At which share of P replaced by As does the density of Al2PN (P3m1) come to 3.40 g/cm³, within a tolerance of 0.05 g/cm³? This is established through calculations with PBEsol using GPAW. For this purpose, computations are limited to the values 0, 33.3, 66.7 and 100 %.

A first calculation is carried out at 100 % and returns 3.71 g/cm³.

The search began at the edge of the range of settings, where the computed value proved too high. All remaining candidates lie on a single side, and among them 66.7 % is examined next, with a result of 3.40 g/cm³. The value falls within the accepted tolerance, which brings the search to an end after two runs.